Which of 13 crystals that contain aluminium has a band gap of 0.7 eV, within 0.1 eV? The band gap is calculated for one candidate at a time, with WC in PySCF. The geometries used here were relaxed with another method, PBE. The mean atomic mass of each candidate is already known:

| candidate | structure | mean atomic mass (u) |
|---|---|---|
| YScAl2N4 | Pm | 30.5 |
| ZnAl2P2I2 | P1 | 62.2 |
| ScAlN2 | P3m1 | 25.0 |
| AlBN2 | P3m1 | 16.5 |
| ErAl2 | cubic Laves | 73.7 |
| Al6GaBAs8 | P-42m | 52.6 |
| AlIn3Sb3P | Pmm2 | 96.0 |
| AlInSbP | P3m1 | 73.6 |
| AlIn3SbP3 | Pmm2 | 73.3 |
| Al6GaBP8 | P-42m | 30.6 |
| ScAl2GaN4 | Pm | 28.1 |
| Al5AgSe8 | F-43m | 62.5 |
| LuAl2GaO6 | R3 | 39.5 |

Among crystals that contain aluminium, earlier results link mean atomic mass and band gap. A higher mean atomic mass mostly means a smaller band gap. We pick candidates on that basis.

1. AlIn3SbP3 is calculated first. Its band gap is 0.2 eV.
2. This is too low, so we need a lower mean atomic mass. ZnAl2P2I2 has 62.2 u. Its result is 0.8 eV.

So this is the crystal we wanted. It meets 0.7 eV.